Which of the 12 crystals of space group Cm has a Debye temperature of 145 K, within 10 K? To answer this, candidates were calculated one after another with PET-OMat-S in UPET.

The mean nearest-neighbour distance of each candidate, as obtained in earlier calculations, appears in the table below.

```
candidate     mean nearest-neighbour distance (Å)
Al6Co2Ni3Cu                                2.4681
BiAsSe4                                    2.6163
Al2In3As4P                                 2.5011
Mn2ZnCd3O6                                 2.0945
NiPt6IrSi8                                 2.4002
Ru3Te5Se                                   2.5964
Zn2Cd6Se5S3                                2.5400
ScAlGa2In2N6                               2.0045
Al6Pt6W                                    2.5445
Al3Ga3Bi2N4                                2.1138
AlGa2In3N6                                 1.9971
NbW2CN2                                    2.0600
```

Among crystals of space group Cm, earlier results show that a larger mean nearest-neighbour distance generally goes with a lower Debye temperature. This trend guided the choice of candidates.

The initial candidate was NbW2CN2, whose Debye temperature came out at 490 K.

With the result above the target, the search moved to BiAsSe4, whose mean nearest-neighbour distance is larger at 2.6163 Å, and obtained 146 K.

This crystal thus satisfies the target of 145 K and concludes the search.